At what strain along [100] under uniaxial stress does the band gap of Zn2GeSnN4 (Pc) reach 0.90 eV, to within 0.01 eV? We answer this with calculations using PBEsol in GPAW. Only the settings -2, -1, 0, +1 and +2 % are open to calculation, and no values in between can be tried.

Starting at 0 %, we find 0.79 eV. Too low, then. One point says nothing about direction, so we add a run at +2 % and obtain 0.66 eV. A straight line through the last two runs reaches the target at about -1.7 %. The nearest setting available is -2 %, which gives 0.89 eV. That is close enough to the target of 0.90 eV, so we stop.